At which strain along [1-100] under uniaxial stress does the uniaxial stress of V2GaC (P6_3/mmc) hit -1.52 GPa, within 0.30 GPa? We find out by running r2SCAN calculations in the unnamed plane-wave code. The choice is restricted to the settings we can actually run, which are -1, -0.5, +0.5 and +1 %.

We start at -1 % and get -3.07 GPa. So far the result is too low. We know that more stretching needs more tensile stress, so that points to -0.5 % as the next setting. It gives -1.51 GPa.

Close enough to the target of -1.52 GPa, so we are done after two runs. An interpolation between the runs gives about -0.503 % as the setting for exactly -1.52 GPa.